The uniaxial stress of Ta2O5 (C2/m) as a function of strain along [010] under uniaxial stress

At which strain along [010] under uniaxial stress does the uniaxial stress of Ta2O5 (C2/m) reach 0.55 GPa, within 0.10 GPa? We answer this with PBEsol calculations in VASP. The calculations can be set up for the following settings and no others: -1.6, -0.8, +0.8 and +1.6 %.

The search begins at +1.6 %, with a result of 1.03 GPa. It is known that more stretching needs more tensile stress. The value so far is too high, so the next run uses -0.8 %, with a result of -0.53 GPa.

The linear estimate from the last two runs is about +0.86 %. We use the closest setting, +0.8 %, and get 0.50 GPa. The result lies within the tolerance, and the target of 0.55 GPa is met after three runs.